Which of 8 crystals of space group Fmm2 that contain oxygen has a band gap of 6.0 eV, within 0.1 eV? We calculated the band gap with HSE06@PBE in GPAW 26.7.0, one candidate at a time. We took the structures from earlier relaxations with PBEsol. The mean atomic mass of each candidate is known and given in the table.

| candidate | mean atomic mass (u) |
|---|---|
| Hf2SiGeO8 | 48.8 |
| Cs4AgAu3O4 | 107.9 |
| MgZnO2 | 30.4 |
| Si3SnO8 | 27.6 |
| Cs4Ag3AuO4 | 93.0 |
| Si3GeO8 | 23.7 |
| HfSi3O8 | 32.6 |
| ZrSi3O8 | 25.3 |

We guided the choice by a trend seen in earlier results for crystals of space group Fmm2 that contain oxygen. Those with a higher mean atomic mass mostly show a smaller band gap.

Cs4AgAu3O4 was calculated first. It gives 2.6 eV. To raise the result, we chose Hf2SiGeO8, whose mean atomic mass is lower (48.8 u). This gives 6.0 eV. The result is within the tolerance, so the search ends with this crystal after two runs.